Effective hole mass of GeSnN2 (Ima2) as a function of biaxial strain in the (010) plane

The aim is to find the biaxial strain in the (010) plane at which GeSnN2 (Ima2) has an effective hole mass of 0.677 mₑ, within 0.005 mₑ. Method: PBEsol in GPAW 26.7.0. Before these calculations, each structure was relaxed with PBE. Calculations can be done at -3, -1.5, 0, +1.5 and +3 % and at no other setting.

First run: -1.5 %, result 0.601 mₑ.
This falls short of the target. To find the direction, a second run is made at 0 %. The result is 0.629 mₑ.
A straight line through the last two runs reaches the target at about +2.6 %. The nearest available setting is +3 %, which gives 0.680 mₑ.
Close enough to the target. Search finished after three runs.

Below are the runs in sequence, as described above.

```
strain (%)  hole mass (mₑ)
-1.5                 0.601
0                    0.629
3                    0.680
```